Identifying a crystal with a given ionisation energy among films that contain zinc

Among 13 films that contain zinc, the crystal with an ionisation energy of 5.068 eV, within 0.040 eV, was searched for by calculating candidates individually with PBE+D3(BJ) in VASP. All calculations were carried out on structures relaxed beforehand with PBEsol. Values of band gap for each candidate, taken from earlier calculations, are listed below.

| candidate | crystal structure | film | band gap (eV) |
|---|---|---|---|
| BaZnAsF(100) | P4/nmm | 8.4 Å | 1.0 |
| MgZnGe3O8(100) | – | 10 Å, Zn at the surface | 3.1 |
| MgZn3S4(11-20) | P3m1 | 9.6 Å | 2.8 |
| ZnO(001) | rock salt | 12.8 Å | 0.8 |
| ZnCdTe2(110) | I-42d | 11.1 Å | 1.6 |
| Zn3Hg2SeS4(11-20) | R3m | 7.9 Å | 1.6 |
| Zn2SeS(11-20) | R3m | 3.9 Å | 2.7 |
| Zn3SeS2(11-20) | P3m1 | 5.8 Å | 2.3 |
| Zn3Cd2S5(11-20) | R3m | 5.9 Å | 2.3 |
| Mg2ZnO3(10-10) | P-3m1 | 5.2 Å | 1.3 |
| ZnHg2Te2Se(100) | Imm2 | 4.4 Å | 1.3 |
| Mg2Zn3S5(11-20) | R3m | 7.7 Å | 2.9 |
| ZnCd2SeS2(100) | Imm2 | 8.1 Å | 1.8 |

Among films that contain zinc, earlier results show that a larger band gap generally goes with a higher ionisation energy. This trend guided the choice of candidates.

The initial candidate was Zn3SeS2(11-20), whose ionisation energy came out at 5.840 eV.

With the result above the target, the search moved to ZnCdTe2(110), whose band gap is smaller at 1.6 eV, and obtained 5.165 eV.

To lower the value, a candidate with a smaller band gap was selected. Mg2ZnO3(10-10), with 1.3 eV, gave 5.522 eV.

Contrary to the rule of thumb, the value for Mg2ZnO3(10-10) lies further from the target, so the band gap is not all that matters. The search was continued. To lower the value, a candidate with a smaller band gap was selected. ZnO(001), with 0.8 eV, gave 5.072 eV.

As the value lies within the tolerance, this is the crystal sought, found after four runs.